**CeMo2Si2C (P4/mmm): finding the biaxial strain in the (110) plane that gives the wanted density**

For CeMo2Si2C (P4/mmm), which biaxial strain in the (110) plane gives a density of 6.816 g/cm³? A result within 0.006 g/cm³ counts. We find out with MACE-MPA-0 in MACE 0.3.16. Only a fixed set of settings can be run: 0, +0.5, +1 and +1.5 %.

We start at 0 %. The result is 6.854 g/cm³. With the value too high, we look to what we know: stretching a crystal usually lowers its density. This points to +1 %, which gives 6.769 g/cm³. Draw a straight line through the last two results. It hits the target near +0.45 %. We run at +0.5 %, the closest setting we have, and get 6.812 g/cm³. The search ends here, after three runs, since this result meets the target within the tolerance.